The runs below search 15 crystals that contain aluminium for one with a band gap of 1.301 eV, within 0.100 eV. Candidates are taken in turn, and each is calculated with WC in Quantum ESPRESSO. Structural relaxation was done in a separate, earlier step with r2SCAN, and the values here were computed on the resulting structures.

The known mean atomic masses of the candidates are given in the table that follows.

```json
[
  {"candidate": "AlIn3SbP3", "structure": "Amm2", "mean atomic mass (u)": 73.27},
  {"candidate": "Ti2Al2Cu2PdPt", "structure": "P-4m2", "mean atomic mass (u)": 72.29},
  {"candidate": "Al4As3P", "structure": "Amm2", "mean atomic mass (u)": 45.46},
  {"candidate": "LaAl2BiO6", "structure": "I-42m", "mean atomic mass (u)": 49.78},
  {"candidate": "Al4CuRu", "structure": "P4/mmm", "mean atomic mass (u)": 45.42},
  {"candidate": "AlWMo2", "structure": "P2/m", "mean atomic mass (u)": 100.68},
  {"candidate": "AlGaB4N6", "structure": "Pm", "mean atomic mass (u)": 18.67},
  {"candidate": "Al4SbAs3", "structure": "Amm2", "mean atomic mass (u)": 56.81},
  {"candidate": "Al3Ga5N8", "structure": "P3m1", "mean atomic mass (u)": 33.85},
  {"candidate": "AlBN2", "structure": "R3m", "mean atomic mass (u)": 16.45},
  {"candidate": "Al3InP4", "structure": "I-42m", "mean atomic mass (u)": 39.96},
  {"candidate": "Al5Ni", "structure": "I4/mcm", "mean atomic mass (u)": 32.27},
  {"candidate": "Al3InSb4", "structure": "I-42m", "mean atomic mass (u)": 85.35},
  {"candidate": "BaHfAl2O6", "structure": "I-42m", "mean atomic mass (u)": 46.58},
  {"candidate": "AlAgSe2", "structure": "I-42d", "mean atomic mass (u)": 73.20}
]
```

Since earlier results for crystals that contain aluminium show that those with a higher mean atomic mass mostly have a smaller band gap, the mean atomic mass served as a guide in choosing the next candidate.

Calculating LaAl2BiO6 first yields a band gap of 2.509 eV. Being above the target, this calls for a higher mean atomic mass. The next candidate is therefore AlIn3SbP3, whose mean atomic mass of 73.27 u leads to 0.166 eV. A straight line through the last two results puts the target at a mean atomic mass of about 61.89 u. Of the candidates left, Al4SbAs3 comes closest, with 56.81 u, and gives 0.661 eV. For this search, the expected mean atomic mass lay between 49.78 u and 56.81 u, as indicated by the results so far and by the rule used to choose candidates. Since no untried candidate has a mean atomic mass in that window, the search was ended there. The closest value came from Al4SbAs3, at 0.661 eV.